For GeSnSe4 (P2/m), the strain along [001] under uniaxial stress is sought at which the mean nearest-neighbour distance equals 2.6157 Å, within 0.0020 Å. Calculations with PBE+D3(BJ), carried out in GPAW, provide the answer. The available settings are restricted to -1, 0, +1 and +2 %, and no intermediate values can be computed.

A first calculation at −1 % yields 2.6113 Å. At this stage the result is too low. It is known that stretching a crystal usually moves its atoms apart, and the search therefore moves to +1 %, where the value is 2.6240 Å. Drawing a straight line through the two most recent results, one expects the target at roughly −0.3 %. At 0 %, the nearest setting to this, the value is 2.6190 Å. The search ends without a setting that satisfies the tolerance. The closest result, 2.6190 Å, belongs to 0 %. The target of 2.6157 Å lies between the results for −1 % and 0 %, and a straight line between them meets it at about −0.4 %.